Using SevenNet with SevenNet-0, I looked for the biaxial strain in the (100) plane at which the density of FeCoNi (I4mm) came to 8.55 g/cm³, allowing a deviation of 0.03 g/cm³. Only the settings -2, -1, +1 and +2 % were available for runs, so I could not check anything in between.

I started at -1 %, which gave 8.95 g/cm³. Since stretching a crystal usually lowers its density and the current value was too high, the next run went to +2 %. That run gave 8.55 g/cm³. That met the target: at +2 % the value was 8.55 g/cm³, against 8.55 g/cm³, after two runs in total.